Which of 9 crystals of space group I-4m2 reaches a maximum zone-centre phonon frequency without LO shift of 915.10 cm⁻¹, within 20.00 cm⁻¹? We answer this with PBE in VASP, calculating one candidate at a time. Earlier calculations supply these values of the bulk modulus for the candidates:

```
candidate   bulk modulus (GPa)
In5Sb4As                    38
YSc2InN4                   175
Mg5Se3S2                    49
Mg3Se2S                     49
LuNbSi2O8                  197
Zr2SiSnO8                  186
Si4SnC5                    191
AlIn2SbAs2                  49
Zn5TeSe2S2                  59
```

In earlier results, crystals of space group I-4m2 whose bulk modulus is higher mostly show a maximum zone-centre phonon frequency without LO shift that is higher. The choice of candidates relies on this. The search begins with Mg5Se3S2, which gives 370.42 cm⁻¹. The result falls short of the target. We pick Zr2SiSnO8, with a higher bulk modulus of 186 GPa, and obtain 901.32 cm⁻¹. This crystal reaches the target of 915.10 cm⁻¹ within the tolerance, and the search stops.